Which of 11 crystals of space group R32 that contain oxygen has a mean nearest-neighbour distance of 2.1808 Å, within 0.0080 Å? The mean nearest-neighbour distance is calculated with PET-OMat-S in UPET 0.3.1, one candidate at a time. The following table gives the known mean atomic mass of every candidate.

```
candidate  mean atomic mass (u)
LaYGa2O6                   46.3
MgZrAl2O6                  26.5
SrLa2TiO6                  50.9
AlGaO3                     28.9
Ba6Pd5O15                  61.4
LiCrC2O6                   17.9
CaSc2NbO6                  31.9
ScAlO3                     24.0
LaTi2PbO6                  53.8
LaLuAl2O6                  46.4
HfFe2PbO6                  59.3
```

For crystals of space group R32 that contain oxygen, earlier results indicate that a higher mean atomic mass mostly goes with a larger mean nearest-neighbour distance. The search uses this relation.

The search begins with AlGaO3, and the result is 1.9042 Å.

The result is below the target. The next candidate should have a higher mean atomic mass, and SrLa2TiO6 (mean atomic mass 50.9 u) gives 2.1041 Å.

Linear estimate from the last two results: the target should lie at a mean atomic mass near 59.3 u. The closest remaining candidate is HfFe2PbO6, with 59.3 u. Its result is 2.0339 Å.

Against the rule of thumb, HfFe2PbO6 lies further from the target than the previous candidate. Factors other than the mean atomic mass also play a part. The search continues. Since the value falls short of the target, we turn to a crystal with a higher mean atomic mass, Ba6Pd5O15 (61.4 u). Its result is 2.1795 Å.

Since this value is within the tolerance of the target, the crystal is the one sought, found after four runs.